Finding the biaxial strain in the (100) plane at which Pt5RuSiGe2 (Pm) reaches a target density

Which biaxial strain in the (100) plane gives Pt5RuSiGe2 (Pm) a density of 14.922 g/cm³, within 0.010 g/cm³? Runs with PBE in VASP 6.6.1 are carried out until this is settled. Only the settings -2, -1, 0, +1 and +2 % can be used in the calculations.

We begin at +1 % and obtain 14.793 g/cm³. It is known that stretching a crystal usually lowers its density. With the present value too low, the search therefore continues with -1 %, and the result is 14.929 g/cm³.

With this value the target of 14.922 g/cm³ is met within the tolerance, and the search is finished. By interpolation, the setting giving exactly 14.922 g/cm³ is about -0.90 %.